Among 9 films with (110) faces, I searched for one with a density of states near the Fermi level of 0.7 states/eV per atom, within 0.1 states/eV per atom. The calculations used r2SCAN in the unnamed code, one candidate per run. Earlier calculations give the mean nearest-neighbour distance of each candidate. Here they are:

```
candidate       crystal structure                     film  mean nearest-neighbour distance (Å)
Al3NiRu(110)                 I4mm                    8.6 Å                                 2.46
MgNi2Sn(110)              Heusler                   12.9 Å                                 2.59
MgSc(110)               CsCl type                   15.1 Å                                 3.09
Zr4AgAu(110)               P4/mmm                    6.9 Å                                 2.92
Al2Ni3Sn(110)                   –  12 Å, Sn at the surface                                 2.46
TiTaNb2C4(110)               P4mm                    4.4 Å                                 2.13
YCu(110)                CsCl type                   12.1 Å                                 2.88
TiCo2Hg(110)              Heusler                    4.3 Å                                 2.29
HfCd(110)                       –   9 Å, Cd at the surface                                 2.99
```

The choice was guided by earlier results for films with (110) faces. In those, a larger mean nearest-neighbour distance mostly came with a higher density of states near the Fermi level.

The search began with Al3NiRu(110). That gives 0.4 states/eV per atom.

The result is below the target. I moved to a crystal with a larger mean nearest-neighbour distance, MgNi2Sn(110) with 2.59 Å. It comes out at 0.5 states/eV per atom.

From the last two runs, a linear estimate gives a mean nearest-neighbour distance of roughly 2.85 Å. YCu(110) has 2.88 Å, the nearest of those left. The result is 0.7 states/eV per atom.

The answer is YCu(110), at 0.7 states/eV per atom.